For Si5Ge3 (P-43m), we seek the pressure that yields a mean nearest-neighbour distance of 2.3650 Å to within 0.0008 Å, by means of r2SCAN calculations in the unnamed code. Runs are available exclusively at 0, 0.5, 1, 1.5 and 2 GPa, and no intermediate settings were examined.

Starting at 0 GPa, we obtain 2.3783 Å. The result to date is too high. It is established that pressure usually brings the atoms closer together, so the search continues with 1 GPa, for which a value of 2.3696 Å is obtained. The last two runs, joined by a straight line, indicate a setting of about 1.53 GPa. The nearest available choice is 1.5 GPa, returning 2.3654 Å. The target is reproduced within the tolerance, and the search terminates at this point.